Selecting a crystal by minimum direct gap from among crystals of three elements

Target: a minimum direct gap of 3.698 eV, within 0.100 eV, among 11 crystals of three elements. Candidates are calculated sequentially with PBE in SIESTA 5.4.2. Earlier calculations give the following values of formation energy for the candidates.

<table>
<tr><th>candidate</th><th>structure</th><th>formation energy (eV/atom)</th></tr>
<tr><td>Ca2Sc2O5</td><td>Ima2</td><td>-3.3356</td></tr>
<tr><td>MgIr2O4</td><td>spinel</td><td>-1.1188</td></tr>
<tr><td>Ti3SiC4</td><td>P-43m</td><td>-0.1146</td></tr>
<tr><td>Sc4InN5</td><td>I4/mmm</td><td>-1.6679</td></tr>
<tr><td>Y3ScO6</td><td>R-3</td><td>-3.6713</td></tr>
<tr><td>LiBiO3</td><td>R-3</td><td>-1.0893</td></tr>
<tr><td>LiAg3I4</td><td>C2/m</td><td>-0.6175</td></tr>
<tr><td>ScGaN2</td><td>C2/m</td><td>-1.1130</td></tr>
<tr><td>Sc3InN4</td><td>Pm-3m</td><td>-1.5569</td></tr>
<tr><td>KNbO3</td><td>Amm2</td><td>-2.6201</td></tr>
<tr><td>Sb2Te2Se</td><td>Pm</td><td>-0.1816</td></tr>
</table>

Earlier results for crystals of three elements show that those with a higher formation energy mostly have a smaller minimum direct gap, and this guides the choice of the next candidate.

The search starts with KNbO3. Its minimum direct gap comes out at 2.893 eV. Since the value is too low, Ca2Sc2O5 is tried next because of its lower formation energy of -3.3356 eV/atom. Its result is 3.686 eV. With this result inside the tolerance, the crystal sought has been found.